The aim was to find the strain along [0001] under uniaxial stress at which the minimum direct gap of Ga3AlN4 (P3m1) reached 4.388 eV, within 0.010 eV. Each run was a PBE0@PBE calculation in GPAW. Before these calculations, all structures were relaxed with PBEsol. Only -1.6, -0.8, 0, +0.8 and +1.6 % were available as settings for the runs.

The first calculation was done at -1.6 % and gave 4.417 eV. Starting from an extreme setting gave a value that was too high. With every remaining setting on one side, 0 % was tried next, and the result was 4.318 eV. The straight line through the two latest points met the target at about -1.13 %. At -0.8 %, the nearest available setting, the result was 4.392 eV. The run at -0.8 % gave 4.392 eV, close enough to 4.388 eV, so no further runs were made. The search took three runs.